# Picking a crystal from the films that contain potassium by its ionisation energy

Target: an ionisation energy of 5.859 eV, within 0.100 eV, among 9 films that contain potassium. Calculations are PBE+D3(BJ) in VASP, one candidate per run. Geometries: relaxed earlier with PBEsol, then kept fixed for these calculations. From earlier calculations I already have the band gap of each candidate:

```
candidate        crystal structure    film  band gap (eV)
KClO4(001)                    Pnma   7.3 Å           5.64
KCl(001)                 rock salt  18.7 Å           5.08
KHS(110)                    P2_1/m   9.5 Å           3.24
K2Be2AsP(11-20)              P-6m2   7.6 Å           1.56
KC(100)                       Immm   7.0 Å           2.78
KF(110)                  rock salt   3.8 Å           4.81
KAgSiO3(001)                  C2/c  10.0 Å           2.17
KNaLi2Te2(110)                Pmma   9.3 Å           2.06
CsKBr2(11-20)                P-3m1   9.4 Å           4.06
```

Earlier results for films that contain potassium show that those with a larger band gap mostly have a higher ionisation energy. I use this to choose the next candidate.

I started with CsKBr2(11-20) and got 5.728 eV.

The result is below the target, so I picked KCl(001), with a larger band gap of 5.08 eV. Result: 6.226 eV.

By a straight line through the last two points, the target lies at a band gap of about 4.33 eV. Of the candidates left, KF(110) is closest with 4.81 eV. It gives 5.812 eV.

Close enough to 5.859 eV. This is the one.